Calculations with LAK in VASP are used to search 13 crystals of space group F-43m for one whose density comes to 4.06 g/cm³, allowing a deviation of 0.20 g/cm³, with one candidate calculated at a time.

The search can draw on the mean atomic mass, known for every candidate and set out in the table below.

| candidate | mean atomic mass (u) |
|---|---|
| TiNbMo2 | 83.2 |
| BaSrHfSnO6 | 61.8 |
| AlNi2Ag | 63.1 |
| NaLaHfTiO6 | 48.4 |
| AlCu2Ru | 63.8 |
| KLaHfTiO6 | 50.0 |
| Li2GaAu | 70.1 |
| BaSrFeH6 | 31.9 |
| LiLaHfTiO6 | 46.8 |
| NbRuMo2 | 96.5 |
| NdTaZnPbO6 | 69.4 |
| BaSrZrTiO6 | 46.0 |
| Li2AlPd | 36.8 |

Previous results for crystals of space group F-43m suggest a common trend: where the mean atomic mass is higher, the density is mostly higher as well, and the search draws on this.

The first crystal calculated is BaSrHfSnO6, which gives 7.23 g/cm³. The result is too high, so a candidate with a lower mean atomic mass is needed, and BaSrFeH6, at 31.9 u, gives 4.11 g/cm³. This is accordingly the crystal that the search set out to find.